# Which of the crystals with the wurtzite structure reaches the wanted band gap

The goal is to find, among 10 crystals with the wurtzite structure, one with a band gap of 1.3 eV ± 0.1 eV. Each candidate is calculated with WC in SIESTA. Known values of the mean atomic mass for the candidates:

| candidate | mean atomic mass (u) |
|---|---|
| AlSb | 74.37 |
| MgSe | 51.64 |
| GaSb | 95.74 |
| AgCl | 71.66 |
| BN | 12.41 |
| AlP | 28.98 |
| InSb | 118.29 |
| SiC | 20.05 |
| SiGe | 50.36 |
| InAs | 94.87 |

Earlier results for crystals with the wurtzite structure show that those with a higher mean atomic mass mostly have a smaller band gap. This guides the choice of the next candidate. Starting with BN, we obtain a band gap of 5.1 eV. Above the target, so the search turns to a higher mean atomic mass. InAs, at 94.87 u, yields 0.0 eV. A linear estimate from the last two results points to a mean atomic mass near 73.85 u. The closest remaining candidate is AlSb, at 74.37 u, with a result of 1.0 eV. The last two results, on a straight line, reach the target at a mean atomic mass of about 68.22 u. We take AgCl (71.66 u), the nearest remaining, and get 1.4 eV. It is the crystal that was looked for, found after four runs.